### Worked exercise: screening crystals with the rock-salt structure for a given product of resistivity and mean free path

We searched among 10 crystals with the rock-salt structure for one with a product of resistivity and mean free path of 9.055 ×10⁻¹⁶ Ω m², within 1.000 ×10⁻¹⁶ Ω m², calculating the product of resistivity and mean free path of one candidate at a time with PBEsol in ABINIT 10.8.3.

The table below lists the Fermi velocity of each candidate, taken from earlier calculations.

| candidate | mean Fermi velocity (×10⁵ m/s) |
|---|---|
| HfN | 11.020 |
| YS | 8.951 |
| TiC | 5.603 |
| TiN | 7.368 |
| ZrC | 5.632 |
| TiSi | 3.515 |
| TaC | 9.639 |
| ZrN | 10.302 |
| ScS | 7.557 |
| NbC | 8.157 |

The choice was guided by earlier results for crystals with the rock-salt structure: among them, a higher Fermi velocity mostly came with a smaller product of resistivity and mean free path.

Starting with ZrN, we found a product of resistivity and mean free path of 6.587 ×10⁻¹⁶ Ω m². Since the value was below the target, the search moved to a lower Fermi velocity with YS, at 8.951 ×10⁵ m/s, which gave 9.729 ×10⁻¹⁶ Ω m². The value was close enough to 9.055 ×10⁻¹⁶ Ω m², and the search stopped with this crystal.